**The volume per atom of Ge3N4 (P6_3/m) as a function of share of Ge replaced by Si: locating the target**

We want the share of Ge replaced by Si at which the volume per atom of Ge3N4 (P6_3/m) comes to 11.2 Å³, give or take 0.1 Å³, and we are finding it with PBE in Quantum ESPRESSO 7.5. The available settings are 0, 33.3, 66.7, 83.3 and 100 %, and nothing in between can be run.

The first run, at 83.3 %, gives 11.0 Å³. That is too low, and one run doesn't tell us which way to go, so we tried 33.3 % next. It gives 12.0 Å³.

A linear estimate from the last two runs points to about 73 %. The nearest available setting is 66.7 %, and it gives 11.3 Å³. This meets the target of 11.2 Å³ within the tolerance, and the search is finished.